Our task is to find, among 13 crystals of space group R-3m that contain silicon, a crystal with a Debye temperature of 422 K, within 9 K. Each candidate gets its own r2SCAN calculation in the unnamed code.

The mean atomic mass is known for each crystal, and we list it below:

\begin{tabular}{lr}
\hline
candidate & mean atomic mass (u) \\
\hline
SiC4 & 15 \\
CoNi2IrSi8 & 49 \\
ZrMoSi2 & 61 \\
HfNbSi2 & 82 \\
SiSn & 73 \\
ZrNbSi2 & 60 \\
SrSi2 & 48 \\
SiSn4 & 101 \\
ZrTaSi2 & 82 \\
SiGe & 50 \\
TiTaSi2 & 71 \\
SiGe4 & 64 \\
LiCoIrSi & 72 \\
\hline
\end{tabular}

Here the mean atomic mass helps us. For crystals of space group R-3m that contain silicon, earlier results show that a higher mean atomic mass mostly means a lower Debye temperature, so we pick candidates accordingly. Our first calculation, for SiGe4, gives a Debye temperature of 411 K. That is too low, so we pick a crystal with a lower mean atomic mass: ZrMoSi2, at 61 u, which gives 391 K. With ZrMoSi2, we move further from the target instead of closer. So mean atomic mass doesn't decide everything, and we go on. Since we're below the target, we try ZrNbSi2, with its lower mean atomic mass of 60 u. It gives 416 K. That matches what we want, so this crystal is our answer.